Effective hole mass across a set of crystals that contain selenium

Among 12 crystals that contain selenium, a crystal with an effective hole mass within 0.010 mₑ of 0.263 mₑ is sought. Each candidate is calculated in turn with r2SCAN, using VASP. Earlier calculations give the minimum direct gap for every candidate, as shown in the following table.

```
candidate    structure  minimum direct gap (eV)
PbSe          P6_3/mmc                    1.475
Mg2ZnCdSeS3         Cm                    2.606
MgZn3Se3S           Pm                    2.178
MgAg2SnSe4       I-42m                    0.445
MgZn2SeS2         P3m1                    2.273
K3NaSe2O6          P-3                    5.101
Mg4TeSe3          P3m1                    2.298
Zn5Te4Se           R3m                    1.174
Hf2SeN2          P-3m1                    2.190
Zn3Hg2Se4S         R3m                    0.405
Sn2PbTe2Se        P3m1                    0.361
MgPbSe2         I4/mcm                    0.345
```

Earlier results for crystals that contain selenium show that those with a larger minimum direct gap mostly have a larger effective hole mass. This trend guides the choice of candidates. Starting with MgZn3Se3S, the result is 0.377 mₑ. Above the target, the search moves to a smaller minimum direct gap and takes PbSe (1.475 eV). This gives 0.256 mₑ. The crystal matches the target value 0.263 mₑ within the tolerance, which ends the search.